Question: at which shear strain between [001] and [100] does the mean nearest-neighbour distance of La2Ti2O7 (Cmc2_1) reach 1.9678 Å, within 0.0006 Å? Calculations with PBE in CP2K are used to answer it. Only the following settings can be checked: 0, +1.5, +3 and +4.5 %.

First, at +3 %: 1.9710 Å.

That is too high, and one run does not show which way to go. A second run at 0 % gives 1.9789 Å.

A straight line through the last two runs reaches the target at about +4.2 %. The nearest available setting is +4.5 %, which gives 1.9675 Å.

Since this is within tolerance, the search ends after three runs.

Each run discussed so far appears in the following table, listed in the order it was made.

\begin{tabular}{lr}
\hline
strain (\%) & mean nearest-neighbour distance (Å) \\
\hline
3 & 1.9710 \\
0 & 1.9789 \\
4.5 & 1.9675 \\
\hline
\end{tabular}